The question here is at which biaxial strain in the (001) plane the volume per atom of Ta3NbO10 (Cm) reaches 14.07 Å³, within 0.03 Å³. I answered it with PET-OMat-S+D3(BJ) calculations in UPET. The set of possible settings is -1.6, -0.8, 0, +0.8 and +1.6 %, and no others can be run.

The first run, at +1.6 %, gives 14.38 Å³. So far the result is too high. Since stretching a crystal usually gives it more volume, the next setting should be 0 %. The run with 0 % gives 14.07 Å³. This result is within the tolerance of the target. The search ends here.